An effective hole mass of 0.8 mₑ, to within 0.1 mₑ, is wanted from among 13 crystals that contain niobium. The effective hole mass is worked out in CP2K 2026.2 with PBE, one crystal at a time. Crystal structures were relaxed with PBEsol before these calculations. Values of minimum direct gap for the candidates come from earlier calculations and are given below.

\begin{tabular}{lrr}
\hline
candidate & structure & minimum direct gap (eV) \\
\hline
YNbO4 & P2/c & 3.685 \\
Li4YNbN4 & P2/m & 1.050 \\
NbInO4 & P-4m2 & 2.330 \\
Ta2NbVO10 & Pmm2 & 1.585 \\
LiNbO3 & R3c & 3.567 \\
NbSn2SbO6 & Amm2 & 1.325 \\
Li2TaNbO6 & C2 & 3.905 \\
Sr2NbInS6 & Pmm2 & 1.154 \\
LaScNb2O8 & I-4 & 3.517 \\
Ba3Nb2PbO9 & P6\_3/mmc & 2.849 \\
Li2NbSbO6 & R-3 & 3.199 \\
Nb2Te2O9 & Fdd2 & 3.007 \\
NbPb2SbO6 & Amm2 & 2.142 \\
\hline
\end{tabular}

Earlier results suggest a rule for crystals that contain niobium. Those with a larger minimum direct gap mostly show a larger effective hole mass, and the next candidate is picked accordingly.

The first candidate is LaScNb2O8, with an effective hole mass of 1.7 mₑ. That is too high, so next comes a crystal with a smaller minimum direct gap: NbPb2SbO6, at 2.142 eV. It gives 0.9 mₑ. The crystal matches the target of 0.8 mₑ, so no further crystals need checking.